We seek the biaxial strain in the (001) plane at which SiGeO4 (C2) has a band gap of 6.131 eV, to within 0.010 eV. The band gap is calculated with HSE06@PBE using GPAW. These calculations start from structures relaxed with PBE. Consider only 0, +1.5, +3 and +4.5 %, since runs at any other setting are not possible here.

We begin at +3 % and obtain 6.058 eV. The first value lies below the target. A second run at 0 % is needed to find the direction, and it yields 6.196 eV. From the last two runs, a linear estimate gives +1.4 %. The run at the nearest setting, +1.5 %, yields 6.135 eV. This meets the target: at +1.5 % the value is 6.135 eV. The search took three runs.